Here the goal is a bulk modulus of 58.64 GPa, to within 5.00 GPa, among 16 crystals of space group Cm. I did the calculations one by one with MACE-MPA-0+D3(BJ) in MACE. Here is the mean nearest-neighbour distance for each candidate, taken from earlier calculations:

| candidate | mean nearest-neighbour distance (Å) |
|---|---|
| GePbN2O | 1.90 |
| Na4TiZn2SnSe6S2 | 2.50 |
| Sc2TaNbO8 | 1.95 |
| Hf2Sn2Se3S5 | 2.59 |
| ScAlO3 | 1.88 |
| In3Sb3Te4SeS4 | 2.75 |
| LaLu5ScAlO12 | 2.03 |
| YGaInN3 | 2.05 |
| Al8Se7S | 2.42 |
| Al8AsP7 | 2.36 |
| HgCdTe2 | 2.83 |
| Al2GaIn2As5 | 2.48 |
| Al4Ga4PN7 | 1.93 |
| TaNb3N4O4 | 1.96 |
| Y2Bi2Te3Se3 | 2.93 |
| W4MoS10 | 2.41 |

In earlier results for crystals of space group Cm, the ones with a larger mean nearest-neighbour distance mostly had a lower bulk modulus, which is what I used here.

The first run, on Hf2Sn2Se3S5, gives 36.14 GPa. To bring the value up, Al8Se7S is chosen for its smaller mean nearest-neighbour distance (2.42 Å). Result: 33.73 GPa. That result for Al8Se7S goes against the trend, so the mean nearest-neighbour distance alone doesn't decide it. I continued from this point. To bring the value up, Al8AsP7 is chosen for its smaller mean nearest-neighbour distance (2.36 Å). Result: 101.52 GPa. With the value too high, the next candidate is W4MoS10, with a larger mean nearest-neighbour distance (2.41 Å). It yields 61.51 GPa. This is the one, and the search ends here.